### A screen of crystals that contain indium for a desired volume per atom

This section seeks, among 14 crystals that contain indium, a crystal whose volume per atom equals 27.63 Å³ to within 0.80 Å³, with each candidate calculated in turn using rev-vdW-DF2 as implemented in VASP. For all candidates the mean atomic mass is known in advance, as the following table shows.

```
candidate,structure,mean atomic mass (u)
InFePBr,P4mm,70
InBSbP,R3m,70
AlIn2B3N6,P-6,31
In2GeBi2S7,P-3m1,79
InGe2SbS5,R3m,60
In2AsBr,P-6m2,96
InGe2BiS5,P3m1,70
In2Ge2Te4S,R3m,102
GaIn3Te2S2,P3m1,92
In2TeSe,Cm,109
AlIn7S8,Cm,68
ScInPI,P-6m2,79
In2B3N5,Fmm2,33
GaInSe2,P-3m1,86
```

Among crystals that contain indium, a higher mean atomic mass has mostly gone together with a larger volume per atom in earlier results, which provides a guide for the search.

Starting with In2TeSe, the calculation gives a volume per atom of 33.08 Å³. Because the value exceeds the target, GaIn3Te2S2 is tried next, since its mean atomic mass of 92 u is lower. It returns 30.07 Å³. The result lies above the target, so the next candidate should have a lower mean atomic mass. This is In2GeBi2S7, whose mean atomic mass is 79 u, and it yields 23.56 Å³. From a straight line through the last two results, the target should correspond to a mean atomic mass of roughly 87 u, and the nearest remaining candidate, GaInSe2 with 86 u, gives 27.45 Å³. The search therefore ends with this crystal, which matches the target of 27.63 Å³ after four runs.